The aim here is to find the biaxial strain in the (010) plane that gives NaLi2Bi3S6 (C2/m) a minimum direct gap of 1.437 eV, within 0.005 eV. I ran the calculations with PBE+D4 in CP2K 2026.2. The available settings are -1.5, 0, +1.5 and +3 %. No runs are possible between or beyond these values.

The search began at 0 %, with a result of 1.386 eV. The value is too low, and one run alone does not show the direction. A second run at +1.5 % gave 1.428 eV.

Since the last step helped but fell short, I moved on to +3 %, which gave 1.452 eV. This search ended without a match. +1.5 % and +3 % are next to each other among the available settings, and their results enclose 1.437 eV, yet both fall outside the tolerance. I record +1.5 % as the closest, with 1.428 eV. Interpolating linearly between them puts the target at about +2.1 %.